# Searching crystals that contain potassium for a chosen minimum direct gap

The target is a minimum direct gap of 3.653 eV, with a tolerance of 0.100 eV. There are 15 crystals that contain potassium to choose from. We calculate them one at a time, with PBE in VASP 6.6.1. Earlier calculations give the formation energy of each candidate. The table below lists these values.

```
candidate	formation energy (eV/atom)
K2TaNbO6 (Fm-3m)	-2.61
KMgF3 (cubic perovskite)	-3.29
KCl (P6_3/mmc)	-1.94
KYHf2O6 (Amm2)	-3.24
KLaZr2O6 (Amm2)	-3.22
K3SbS4 (Cmc2_1)	-0.89
K4PdPtF12 (R-3m)	-2.14
KCdF3 (cubic perovskite)	-2.42
K2La2Sn3O10 (I4/mmm)	-2.15
CsKAgSbCl6 (F-43m)	-1.28
K4I3Cl (Pm-3m)	-1.66
KAuS5 (Ibam)	-0.35
KLaCl4 (R-3m)	-2.29
K2AuP (Cmcm)	-0.51
K2BaS2 (P-3m1)	-1.43
```

Here is a useful pattern from earlier results. Among crystals that contain potassium, the minimum direct gap is mostly smaller when the formation energy is higher. This guides the search. Our first choice is K2La2Sn3O10. For it we obtain 1.528 eV. This result is too low. So we pick a crystal with a lower formation energy. We choose KYHf2O6, whose formation energy is -3.24 eV/atom. It gives 4.497 eV. A linear estimate from the last two results places the target near a formation energy of -2.93 eV/atom. The closest remaining candidate is KLaZr2O6, at -3.22 eV/atom, giving 3.591 eV. This crystal fits. The search is over.